# Finding the biaxial strain in the (001) plane that gives VMnAl2B2 (Amm2) a target volume per atom

The task is to find the biaxial strain in the (001) plane at which VMnAl2B2 (Amm2) has a volume per atom of 10.85 Å³, to within 0.02 Å³. The calculations use PET-OMat-S in UPET. Our choice is restricted to -1, 0, +1 and +2 %, because these are the only settings at which a run can be done.

The starting run at 0 % comes out at 10.57 Å³. The current value is too low, and since stretching a crystal usually gives it more volume, we choose +1 % for the next run. It yields 10.71 Å³. From the last two runs, a straight line suggests +2.0 %. We take the nearest available setting, +2 %, and obtain 10.85 Å³. This meets the target: at +2 % the result is 10.85 Å³, within range of 10.85 Å³, after three runs.